Picking from crystals that contain zirconium by maximum zone-centre phonon frequency without LO shift

Which of these 12 crystals that contain zirconium reaches a maximum zone-centre phonon frequency without LO shift of 196.23 cm⁻¹ within 20.00 cm⁻¹? Running them in turn with r2SCAN in the unnamed code.

Each candidate already has a calculated mean nearest-neighbour distance. The values are below.

```
candidate   structure  mean nearest-neighbour distance (Å)
Zr2HfTiN4       I-4m2                               2.2186
ZrTi2Pb3O9       Pmm2                               2.0151
Zr2HfNbN4       P-6m2                               2.2474
BaSr2Zr3O9      P-3m1                               2.2439
ZrHfCN         P4/mmm                               2.3040
ZrGeTe         P4/nmm                               2.8680
ZrSn2            Cmcm                               2.9737
ZrWC             P3m1                               2.1936
ZrTi4N5          I4/m                               2.0948
Zr2TaC2N         P3m1                               2.2574
ZrGePb2O6        Amm2                               1.9746
ZrTiZn2O6          R3                               1.9562
```

For crystals that contain zirconium, a larger mean nearest-neighbour distance mostly goes with a lower maximum zone-centre phonon frequency without LO shift. That is from earlier results. We use it to pick the next candidate.

Started with ZrWC. Got 614.89 cm⁻¹. Too high. Next comes ZrGeTe, whose mean nearest-neighbour distance is larger at 2.8680 Å. Its result is 241.40 cm⁻¹. Linear estimate: mean nearest-neighbour distance near 2.9496 Å. Nearest remaining candidate is ZrSn2, at 2.9737 Å. Got 194.98 cm⁻¹. That matches the target of 196.23 cm⁻¹. This is the crystal we looked for.